**Selecting from crystals of four elements by minimum direct gap**

Among 13 crystals of four elements, the aim is to find a crystal with a minimum direct gap of 1.846 eV, within 0.200 eV. Each candidate is calculated in turn, using HSE03 in VASP 6.6.1. Before these calculations, the crystal structures had been relaxed with a different method, r2SCAN. For all candidates the mean atomic mass is known in advance, as the following table shows.

```
candidate,structure,mean atomic mass (u)
Al3In2Sb2As3,R3m,77.9
ZrHf2GeO8,C222,54.1
In2Ge2Te4S,Cm,101.9
GaAgTeS,I2_12_12_1,84.3
Y2ScAlN4,P2/m,38.2
LuScAl2O6,P2_1/c,37.0
ZnAlInO4,Imma,38.7
ScCuSeS,Pmm2,54.9
ScGaIn2N4,Cm,50.0
Ba2TiPbO6,Pmm2,62.6
BaCaTi2O6,Amm2,36.9
ScCuSn2O6,Amm2,44.2
CuCSN,P6_3mc,30.4
```

Since, among crystals of four elements, the minimum direct gap has mostly been smaller where the mean atomic mass is higher, the workflow takes this into account when choosing the next candidate.

Starting the search, ScCuSeS is calculated first and gives 2.549 eV. This is too high, so the next candidate should have a higher mean atomic mass. The choice is Ba2TiPbO6, whose mean atomic mass is 62.6 u, and it gives 1.710 eV. This crystal satisfies the target within the tolerance, which ends the search after two runs.